The task is to find which of 15 crystals that contain cadmium has a density of 11.2 g/cm³, within 0.2 g/cm³. Single-candidate runs with PBE+D3(BJ) in VASP are used.

The following table gives the mean atomic mass, known beforehand, for every candidate.

```
candidate   structure  mean atomic mass (u)
CdSnS2            R3m                  73.8
CdIBr            P3m1                 106.4
CdHg3Br8         Pmm2                 112.8
In2CdSiO6       P-6m2                  46.6
MgCdCl4          P2/m                  46.4
CdHg3Br8        P-42m                 112.8
CdPbO2           P4mm                  87.9
CdPtCl6          R-3m                  65.0
Cd2AsBr           R3m                  94.9
BeCdSeS          P3m1                  58.1
ZnCdAsI           R3m                  94.9
Cd2Au          I4/mcm                 140.6
Cd2HgI3Br3      I-4m2                 116.2
CdCl2        P4_2/nmc                  61.1
Ca2CdSnCl8       P4mm                  49.6
```

Among crystals that contain cadmium, a higher mean atomic mass mostly goes with a higher density, according to earlier results. The choice of the next candidate follows this trend. The first candidate is CdHg3Br8 (P-42m). Its density comes out as 5.6 g/cm³. This is too low, so a crystal with a higher mean atomic mass is next: Cd2Au, with a mean atomic mass of 140.6 u. It gives 11.3 g/cm³. This is within the tolerance of the target, so this crystal is the one sought.